The aim here is to find the strain along [100] under uniaxial stress at which Ca2Li2SbAs (Pmm2) has a density of states near the Fermi level of 0.23 states/eV per atom, to within 0.01 states/eV per atom. The runs were done with PBE in VASP. Calculations are available only at the following settings: -2.4, -1.2, 0, +1.2 and +2.4 %.

A first calculation at 0 % yields 0.19 states/eV per atom. The result lies below the target. To learn which way to move, a second run was made at -1.2 %, and it gives 0.23 states/eV per atom. That is close enough to the target of 0.23 states/eV per atom, and the search ends.